# Screening crystals that contain indium for a given effective electron mass

Question: which of 11 crystals that contain indium has an effective electron mass of 0.042 mₑ, within 0.010 mₑ? The effective electron mass is calculated with LDA in GPAW 26.7.0, one candidate at a time. The crystal structures come from an earlier relaxation with PBEsol.

Known band gap, taken from earlier calculations, per candidate:

```
candidate   structure  band gap (eV)
ScInO3            R3m          2.225
AlGa2In3P6       C222          1.085
Al2In3As4P         Cm          0.433
In4GeO8          C2/m          1.018
AlIn2P3         I-4m2          1.157
NbInGe2O8       I-4m2          3.112
Ga5In3N8           Pm          0.860
YScInN3          P3m1          1.099
RbInTe2        I4/mcm          0.945
Al3InO6            Cm          1.479
Ga3InP4            Cm          1.069
```

Trend for crystals that contain indium: larger band gap, mostly larger effective electron mass. Used to guide the search. Starting with In4GeO8 gives an effective electron mass of 0.203 mₑ. The result is above the target. Ga5In3N8 has a smaller band gap (0.860 eV) and is tried next. It gives 0.106 mₑ. Above the target. A smaller band gap is needed, so Al2In3As4P comes next, with 0.433 eV. Its result is 0.040 mₑ. This crystal meets the target. Done.